### Determination of the pressure at which Si7Ge3 (R3m) attains a prescribed density

The aim is to identify the pressure for which the density of Si7Ge3 (R3m) equals 3.41 g/cm³ to within 0.01 g/cm³. This is addressed by calculations with LAMMPS at the Tersoff level. Only the settings 0, 1.5, 3 and 6 GPa could be sampled in the runs.

Starting at 0 GPa, the calculation yields 3.31 g/cm³. It is known that pressure raises the density. With the value so far too low, 3 GPa was therefore calculated next, giving 3.42 g/cm³. The result therefore agrees with the target of 3.41 g/cm³ within the tolerance, so no further runs were made. In total, two runs were required. By interpolating between the calculated points, a setting of about 2.73 GPa is estimated for a value of exactly 3.41 g/cm³.